Which of 12 crystals of space group P6_3mc has a Young's modulus of 61.1 GPa, within 6.0 GPa? To find out, I calculated the Young's modulus for one candidate at a time. I used PET-MAD-S 1.6 in UPET 0.3.1. Earlier calculations provide the mean nearest-neighbour distance of all candidates. These values are listed below.

| candidate | mean nearest-neighbour distance (Å) |
|---|---|
| K6ZnTe4 | 3.1407 |
| K6MgTe4 | 3.1947 |
| KSnBi | 3.2068 |
| NaSnSb | 3.0221 |
| NaSnP | 2.7149 |
| ScAuC | 2.3535 |
| KSnP | 2.8319 |
| SiSnC2 | 1.9528 |
| ScVSbP | 2.5234 |
| LuCdGe | 2.8077 |
| ZnHgSe2 | 2.5142 |
| ZrHfRe4 | 2.7386 |

The choice of candidate follows earlier results. For crystals of space group P6_3mc, the Young's modulus mostly falls as the mean nearest-neighbour distance rises.

The search begins with K6MgTe4. Its Young's modulus is 18.0 GPa. This is too low. The next choice is K6ZnTe4, which has a smaller mean nearest-neighbour distance of 3.1407 Å. Its result is 20.3 GPa. The value lies below the target. A crystal with a smaller mean nearest-neighbour distance is therefore next. This is NaSnSb, at 3.0221 Å. The result is 37.6 GPa. A straight line through the last two results puts the target at a mean nearest-neighbour distance of about 2.8610 Å. Of the remaining candidates, KSnP comes nearest, with 2.8319 Å. It gives 49.1 GPa. The last two results define a straight line. On this line, the target lies at a mean nearest-neighbour distance of about 2.6334 Å. The next candidate is NaSnP, with 2.7149 Å. It gives 63.9 GPa. This crystal meets the target. No further candidates need to be checked.